At which pressure does the minimum direct gap of ZnSiN2 (Pna2_1) come to 4.661 eV, within 0.030 eV? I tried to answer this with r2SCAN calculations in Quantum ESPRESSO. I could only run the calculations at 0, 5, 10, 15 and 20 GPa, so the answer has to come from those settings.

At 0 GPa, the result is 4.079 eV.

Because I had started at an extreme setting and fallen short, there was only one direction left to go. I moved to 10 GPa and obtained 4.389 eV.

By a straight line through the last two points, the target should lie around 18.8 GPa. At 20 GPa, the nearest setting, the result is 4.652 eV.

Since this is within the tolerance, there was no need for another run.